For GeC (P3m1), we look for the pressure that brings the mean nearest-neighbour distance to 1.926 Å, within 0.003 Å. The runs are done with r2SCAN in GPAW. Runs can only be done at 0, 5, 10 and 20 GPa. Nothing in between is available.

Starting at 5 GPa, the calculation returns 1.963 Å. The value so far is too high. Since pressure usually brings the atoms closer together, the next run moves to 10 GPa, which gives 1.949 Å. A straight line through the last two runs reaches the target at about 18.2 GPa. The nearest available setting is 20 GPa, which gives 1.924 Å. That is close enough to the target of 1.926 Å, so the search stops here after three runs.